At which share of Hf replaced by Zr does the density of Hf2Si3Ge (C2) come to 8.56 g/cm³, to within 0.20 g/cm³? Calculations with PET-OMat-S in UPET 0.3.1 are used to answer this. Calculations are available only at the following settings: 0, 25, 50, 75 and 100 %.

At 100 %, the initial calculation yields 5.47 g/cm³. At the extreme setting used first, the value was too low. This leaves only the settings on one side to be tried. The run at 75 % gives 6.22 g/cm³.

The direction of the last step was correct, but its size was too small. Continuing in the same direction, the run at 50 % gives 6.98 g/cm³. Since the value approached the target without reaching it, the next setting, 0 %, lies further in the same direction. The result is 8.53 g/cm³. This lies within the tolerance around the target of 8.56 g/cm³, and the search ends after four runs.